The biaxial strain in the (0001) plane that brings the volume per atom of GaPO4 (P3_121) to 13.37 Å³ ± 0.04 Å³ is sought, using PBE in VASP. Permitted settings for the runs are -2, -1, 0, +1 and +2 %. Intermediate values are not available.

Run 1 is at +1 %: 13.80 Å³. Stretching a crystal usually gives it more volume. As the value is too high, -1 % is the next setting to try. It gives 13.39 Å³. That meets the target within the tolerance. The search stops here after two runs.